At what pressure does the density of SnSiO4 (Pmma) reach 2.619 g/cm³, within 0.007 g/cm³? Calculations with PBE in VASP are used to answer this. The available runs are limited to the settings 0, 1.5, 3, 4.5 and 6 GPa.

The first calculation, at 0 GPa, yields 2.579 g/cm³.

Given that pressure raises the density, a value that is too low points towards 1.5 GPa. The run at that setting gives 2.616 g/cm³. With 2.616 g/cm³ at 1.5 GPa, the result is within tolerance, and the search ends after two runs.